The question is this. At what biaxial strain in the (001) plane does the density of ThPt2Ge2 (P4/nmm) reach 13.266 g/cm³, within 0.020 g/cm³? We answer it with r2SCAN calculations in the unnamed code. Only a fixed set of settings is allowed: -1, 0, +1 and +2 %.

To begin, we take 0 %. This yields 13.374 g/cm³. The result so far is too high. Physics gives a guide here: stretching a crystal usually lowers its density. Following it, we choose +2 % and obtain 13.155 g/cm³. Fit a straight line to the last two points. It meets the target at about +1.0 %. So the next run is at +1 %, the nearest setting, and gives 13.267 g/cm³. That is close enough to 13.266 g/cm³. The search stops after three runs.